We want to find the strain along [1-100] under uniaxial stress at which Sr2H3I (P-3m1) attains a static permittivity of 12.31, to within 0.05. This is done with a series of calculations using PBE in VASP. The calculations, however, can only be carried out at -2, -1, 0, +1 and +2 %, and at no other settings.

We begin at -1 %, where the calculation yields 12.42. Because the value exceeds the target and one point alone does not reveal the trend, we add a run at 0 %, which yields 12.62.

A linear estimate from the last two runs places the target at roughly -1.5 %, so the next run is at the nearest available setting, -2 %. It gives 12.30. The result is close enough to the target value of 12.31 to fall within the tolerance, and the search is complete after three runs.

For reference, every run discussed so far is collected in the following table, in the order in which it was carried out.

| strain (%) | static relative permittivity |
|---|---|
| -1 | 12.42 |
| 0 | 12.62 |
| -2 | 12.30 |